Question: which of 13 films that contain magnesium has an ionisation energy of 5.84 eV, within 0.10 eV? The ionisation energy is calculated for one candidate at a time, with PBEsol in Quantum ESPRESSO.

Earlier calculations give the band gap of each candidate:

| candidate | crystal structure | film | band gap (eV) |
|---|---|---|---|
| NaMgF3(001) | Pnma | 8.0 Å | 5.785 |
| Mg5TeS4(100) | I-4m2 | 4.1 Å | 1.239 |
| MgZn3O4(11-20) | P3m1 | 8.1 Å | 1.674 |
| MgAl2Si2(11-20) | P-3m1 | 4.1 Å | 0.274 |
| Mg2SnO4(010) | Pbam | 14.7 Å | 3.026 |
| Mg4CdS5(100) | I-4m2 | 6.0 Å | 2.577 |
| MgZnCd2S4(010) | Cm | 4.0 Å | 2.760 |
| Mg5ZnO6(010) | Cmmm | 19.0 Å | 2.400 |
| Mg2Zn3S5(11-20) | R3m | 3.9 Å | 3.068 |
| MgZnGe3O8(100) | – | 10 Å, Zn at the surface | 3.138 |
| MgCd3Te2S2(11-20) | R3m | 8.7 Å | 1.534 |
| Mg3Br4F2(100) | I4/mmm | 7.7 Å | 3.912 |
| MgZn2S3(100) | I-4m2 | 3.8 Å | 2.951 |

Guide for the choice: in earlier results for films that contain magnesium, band gap and ionisation energy mostly rise together.

Starting with MgAl2Si2(11-20), the ionisation energy comes out at 4.54 eV. To bring the value up, MgCd3Te2S2(11-20) is chosen (band gap 1.534 eV, larger). Result: 5.61 eV. Linear estimate: target at a band gap near 1.805 eV. Of the remaining candidates, MgZn3O4(11-20) at 1.674 eV comes closest. Result: 5.88 eV. Match found. The search ends with this crystal.